This search concerns LaAl2BiO6 (P4_2/mcm). We want its volume per atom to come to 10.881 Å³, within 0.004 Å³, by choosing the strain along [100] under uniaxial stress. Each setting is calculated with PET-OMat-S+D3(BJ) in UPET 0.3.1. Settings in between cannot be run. The allowed settings are 0, +0.5, +1 and +1.5 %.

The first setting tried is 0 %. It yields 10.823 Å³. The last result was too low. The next step follows from the fact that stretching a crystal usually gives it more volume. We therefore try +0.5 %. The run gives 10.852 Å³.

Draw a straight line through the last two results. It meets the target near +1.00 %. The closest setting we can use is +1 %, which gives 10.883 Å³. The result agrees with 10.881 Å³ within the tolerance. The search ends after three runs.